We want a transverse strain of -0.4 % for Si5GeN8 (Pm), within 0.1 %. The setting to change is the strain along [100] under uniaxial stress. All runs are PBEsol calculations in GPAW 26.7.0. The available settings are -3, -1.5, +1.5 and +3 %. Runs at any other setting are not possible.

The first run, at -1.5 %, gives 0.4 %. So far the result is too high. Because a crystal that is stretched in one direction usually shrinks across it, the next setting is +1.5 %. It gives -0.4 %. It is within the tolerance. So two runs were enough to reach the target.